A screen of crystals that contain phosphorus for a chosen mean nearest-neighbour distance

This search covered 12 crystals that contain phosphorus and sought a mean nearest-neighbour distance of 1.7703 Å, within 0.0400 Å. Each candidate was calculated individually with rev-vdW-DF2 using VASP. The mean atomic mass, already known for every candidate, is listed in the following table.

| candidate | mean atomic mass (u) |
|---|---|
| BSbP2 (P3m1) | 48.6 |
| Nb2Mo2P3C (P3m1) | 60.3 |
| LiCd2P2 (I4/mmm) | 58.7 |
| InP (zinc blende) | 72.9 |
| InSbAsP (R3m) | 85.6 |
| CrPSe4 (C2/m) | 66.5 |
| LiVP2Se6 (C2) | 59.4 |
| AlB3P2N2 (Cm) | 18.7 |
| SiSnP2 (R3m) | 52.2 |
| SnPSe3 (C2/m) | 77.3 |
| PdP6H12O4 (C2/m) | 16.0 |
| RuBPN (P-6m2) | 39.2 |

The selection relied on a trend observed earlier for crystals that contain phosphorus: where the mean atomic mass was higher, the mean nearest-neighbour distance was mostly larger as well.

1. We began with CrPSe4, which gave 2.2923 Å.
2. This result was too high, so a crystal with a lower mean atomic mass was taken next: RuBPN, with 39.2 u, gave 1.8637 Å.
3. The result exceeded the target, so a candidate with a lower mean atomic mass was calculated next. For AlB3P2N2, with 18.7 u, the result was 1.7499 Å.

This crystal was accordingly the one sought, and no further candidates were examined after three runs.